Selection of crystals of space group P4/mmm that contain oxygen by mean nearest-neighbour distance

Which of 14 crystals of space group P4/mmm that contain oxygen has a mean nearest-neighbour distance of 1.906 Å, within a tolerance of 0.010 Å? To answer this, the mean nearest-neighbour distance is computed for each candidate in turn with SevenNet-0 in SevenNet 0.13.0.

The table below gives the mean atomic mass, known in advance, for every candidate.

```
candidate,mean atomic mass (u)
ZnAl2SiO6,24.34
ZrHfCd2O6,59.05
LaNbPb2O6,74.22
BaSrTiRuO6,46.99
Sr2TaBiO6,66.12
BaLaCu2O6,49.93
CaTi2PbO6,43.90
ZrTiGe2O6,38.03
Sr2TiNbO6,41.20
BaHf2PbO6,79.75
Ba2ScNbO6,50.85
Sr3Zr2HfO9,51.19
LiInO,45.92
Li2TiWO6,34.16
```

Prior results for crystals of space group P4/mmm that contain oxygen suggest that the mean nearest-neighbour distance is mostly larger where the mean atomic mass is higher, and the search makes use of this relation.

For LaNbPb2O6, the first candidate, the mean nearest-neighbour distance is found to be 2.270 Å. Since the value exceeds the target, the search turns to a crystal with a lower mean atomic mass, namely ZnAl2SiO6 (24.34 u). The result is 1.905 Å. The result matches the target of 1.906 Å, so this crystal is the one sought, found after two runs.